# The strain normal to the plane of InP (zinc blende) as a function of biaxial strain in the (001) plane

The aim here is to find the biaxial strain in the (001) plane that gives InP (zinc blende) a strain normal to the plane of 1.010 %, within 0.200 %. I ran the calculations with GFN1-xTB in tblite 0.8.0. The available settings are -1.5, -0.75, +0.75 and +1.5 %. No runs are possible between or beyond these values.

I started at -1.5 %, which gave 1.848 %. The current value is too high. A crystal that is stretched in a plane usually gets thinner across it, so I chose +0.75 % as the next setting. It gave -0.941 %.

A straight line through the last two runs reaches the target at about -0.82 %. The nearest setting available is -0.75 %, and it gave 0.938 %. Since this lies within the tolerance, no further runs were needed. The search took three runs in total.